Searching crystals that contain germanium for a target mean nearest-neighbour distance

The target is a mean nearest-neighbour distance of 1.819 Å, within 0.030 Å, and the candidates are 14 crystals that contain germanium. Calculations with MACE-MPA-0 in MACE are run for one candidate after another. The mean atomic mass of each candidate is already known and is listed below.

| candidate | structure | mean atomic mass (u) |
|---|---|---|
| FeGe2 | P4/mmm | 67.03 |
| TiTaVGe3 | Imm2 | 82.94 |
| CuGeAsS | R3m | 60.79 |
| Ni2Pd5Si2Ge2 | P3m1 | 77.36 |
| CoPdGe2 | P2_1 | 77.65 |
| Ge3Sn | P6_3mc | 84.15 |
| Ge2SnTe2S | Cm | 91.87 |
| ZrSi2GeO8 | Cmm2 | 29.00 |
| NiPdIr2Ge4 | Pm | 105.01 |
| SiGe3C2S2O2 | P1 | 36.61 |
| CdGeBi2 | I-42d | 150.75 |
| GeSn3 | P-4m2 | 107.19 |
| AlNi6Ge | P4/mmm | 56.47 |
| Ge2Sn3C3 | R3m | 67.18 |

The choice of candidates is guided by earlier results for crystals that contain germanium: there, a higher mean atomic mass mostly comes with a larger mean nearest-neighbour distance. For the first candidate, Ge2SnTe2S, the calculation gives 2.721 Å. The result is above the target. The search therefore moves to a crystal with a lower mean atomic mass, ZrSi2GeO8 (29.00 u), which gives 1.832 Å. The search is complete after two runs, because this crystal matches the target within the tolerance.